Crystals of space group Cm: screening by minimum direct gap

The question here is which of the 12 crystals of space group Cm comes to a minimum direct gap of 1.259 eV, to within 0.040 eV. Calculations are done one candidate at a time, with PBE+D3(BJ) in VASP.

The table below lists the volume per atom of each candidate, taken from earlier calculations.

```
candidate    volume per atom (Å³)
W3MoSe3S5                   18.30
Pt2SnSe3S3                  20.64
AlSb2AsP2                   26.65
Bi2As4Te8Se                 28.66
Mo3Te2S4                    19.38
AlB5P2N4                    12.23
Zr2Hf2Se3S5                 22.76
Hf2Sn2Se5S3                 24.12
Hf2TiSnS8                   21.11
Zr2Se3S                     23.77
GaB3PN3                     11.41
NbPS4                       17.75
```

Among crystals of space group Cm, a larger volume per atom has mostly gone with a smaller minimum direct gap in earlier results. The search used this as a guide.

1. The search begins with AlB5P2N4, whose minimum direct gap comes out at 1.149 eV.
2. With the result too low, the next choice is GaB3PN3, which has a smaller volume per atom (11.41 Å³). The calculation gives 1.262 eV.

This crystal is therefore the one sought, and the search ends here.